The target was a minimum optical phonon frequency of 34.08 cm⁻¹, within 2.00 cm⁻¹, among 14 crystals that contain arsenic. Calculations used PET-MAD-S 1.6 in UPET 0.3.1, one candidate at a time.

Values of volume per atom for all candidates were available from earlier calculations and are tabulated below.

| candidate | structure | volume per atom (Å³) |
|---|---|---|
| In4SbAs2P | R3m | 29.2 |
| Al6Sb3As2P | Pm | 25.6 |
| Ga7As3P4 | R3 | 21.3 |
| Al3In3As5P | Cm | 25.1 |
| Ga2In3As2P3 | Cm | 24.4 |
| Al2SbAs2P | Cm | 24.3 |
| CaAgAs | P-62m | 21.3 |
| GaIn4As2P3 | R3m | 25.7 |
| MgRu6As2P2 | Amm2 | 14.3 |
| InSbAsP | Pmm2 | 24.1 |
| Ga2BSb2As | P3m1 | 23.1 |
| GaInAs2 | P3m1 | 25.7 |
| Al3B2As2N3 | R3m | 12.6 |
| In6SbAs2P3 | P31m | 28.0 |

Among crystals that contain arsenic, a larger volume per atom had mostly gone with a lower minimum optical phonon frequency in earlier results. The search used this as a guide, within crystals that contain arsenic only.

The first calculation, for Ga2BSb2As, returned 48.98 cm⁻¹. The result lay above the target. The next candidate, GaIn4As2P3, had a larger volume per atom (25.7 Å³) and gave 34.39 cm⁻¹. It matched 34.08 cm⁻¹ within the tolerance, which identified it as the crystal looked for. The search took two runs.